The Fermi velocity of HfVN2 (P-6m2) as a function of biaxial strain in the (0001) plane

The question taken up next concerns HfVN2 (P-6m2): which biaxial strain in the (0001) plane gives it a Fermi velocity of 3.34 ×10⁵ m/s, to within 0.02 ×10⁵ m/s? It is settled by calculations with PBEsol in VASP. Calculations are available at -1.2, 0, +1.2 and +2.4 % and at no other settings.

The first run, at +2.4 %, gives 3.07 ×10⁵ m/s. The first run was placed at one end of the range of settings, and its result came out too low. Only settings on one side are left to try, so the search moves to +1.2 %, which gives 3.21 ×10⁵ m/s. The linear estimate from the last two runs is about +0.1 %, and the nearest available setting, 0 %, yields 3.34 ×10⁵ m/s. Here the result agrees with the target of 3.34 ×10⁵ m/s to within the tolerance, and the search closes after three runs.